Which pressure gives KLaZr2O6 (I-42m) the wanted minimum direct gap

At what pressure does the minimum direct gap of KLaZr2O6 (I-42m) reach 3.81 eV, within 0.01 eV? Calculations with PBEsol+D3(BJ) in the unnamed code answer this. The choice of setting is limited to 0, 1.5, 3 and 4.5 GPa.

First run: 3.93 eV at 4.5 GPa. The first run sat at the edge of the available settings. It came out too high. Settings on only one side are left to try. The run with 1.5 GPa gives 3.86 eV.

The last two points, joined by a straight line, meet the target at about -0.6 GPa. The closest setting on offer is 0 GPa. There the value is 3.82 eV. This is within the tolerance of the target. The search ends.

The following table collects the runs discussed above, from first to last.

| pressure (GPa) | minimum direct gap (eV) |
|---|---|
| 4.5 | 3.93 |
| 1.5 | 3.86 |
| 0 | 3.82 |